The aim was to find the biaxial strain in the (001) plane at which the density of Ge3Sn2 (Cm) reached 5.42 g/cm³, within 0.01 g/cm³. This was determined by calculations with PET-MAD-S 1.6 in UPET 0.3.1. No settings other than 0, +0.75, +1.5 and +2.25 % could be used for the runs.

The first run, at +0.75 %, gave 5.40 g/cm³. The current value was too low, and because stretching a crystal usually lowers its density, the search turned to the side this implied. At 0 % the result was 5.45 g/cm³. The target of 5.42 g/cm³ lay between the results for the neighbouring settings 0 % and +0.75 %, but neither came within the tolerance. The closer of the two was +0.75 %, with 5.40 g/cm³. A straight-line interpolation between the two results placed the target at about +0.45 %.